### Finding the pressure that gives ScGaN2 (R-3m) the wanted isotopically pure lattice thermal conductivity at 300 K

Goal: the pressure that brings the isotopically pure lattice thermal conductivity at 300 K of ScGaN2 (R-3m) to 10.46 W/(m K), within 0.50 W/(m K). Each run is a calculation with PBEsol in VASP. The setup allows runs at 0, 4, 8 and 16 GPa, with no settings in between or beyond these.

First run: at 4 GPa, the value is 13.01 W/(m K). Too high so far. Since a single run gives no direction, a second one follows at 8 GPa, with 15.54 W/(m K). A straight line through the last two runs reaches the target at about 0.0 GPa. The nearest available setting is 0 GPa, which gives 10.57 W/(m K). This lies within the tolerance of the target, so the search ends here.